At which strain along [0001] under uniaxial stress does the mean nearest-neighbour distance of Be3Cd3SeS5 (P3m1) reach 2.251 Å, within 0.001 Å? Calculations with PET-MAD-S 1.6 in UPET answer this. Only the values -1, 0, +1 and +2 % can be sampled in the calculations.

The first run, at 0 %, gives 2.241 Å.

The last value was too low. It is known that stretching a crystal usually moves its atoms apart. This points to +2 % as the next setting. The run gave 2.255 Å.

A straight line through the last two runs reaches the target at about +1.4 %. The nearest available setting is +1 %, which gives 2.248 Å.

The search stops here with no result within the tolerance. The neighbouring settings +1 % and +2 % bracket the target of 2.251 Å. The closer one is +1 %, at 2.248 Å. A linear estimate between them puts the target at about +1.4 %.